## Matching a wanted elastic constant C12 within crystals of space group I-4m2: a computational search

Which of 10 crystals of space group I-4m2 has an elastic constant C12 of 40.8 GPa, within 0.6 GPa? We calculate the elastic constant C12 one candidate at a time with LDA in SIESTA. We start from the formation energy of the candidates, as found in earlier calculations.

| candidate | formation energy (eV/atom) |
|---|---|
| Al2CuAsSe2 | −0.53 |
| MgZn2SeS2 | −1.04 |
| Al3As2P | −0.53 |
| MgScSe2I | −1.38 |
| AlIn2Sb2P | −0.13 |
| Al2CuAsS2 | −0.79 |
| Ga3As2P | −0.35 |
| MgScS2I | −1.67 |
| Ge2Sn3C | 0.49 |
| Al2CuAsTe2 | −0.31 |

Since earlier results for crystals of space group I-4m2 mostly pair a higher formation energy with a lower elastic constant C12, we choose candidates accordingly. The first result, for Al2CuAsS2, is 42.9 GPa. To bring the value down, the search moves to a higher formation energy and takes Al2CuAsSe2 (−0.53 eV/atom), which gives 40.4 GPa. This crystal fits the search, and no further candidates need to be checked.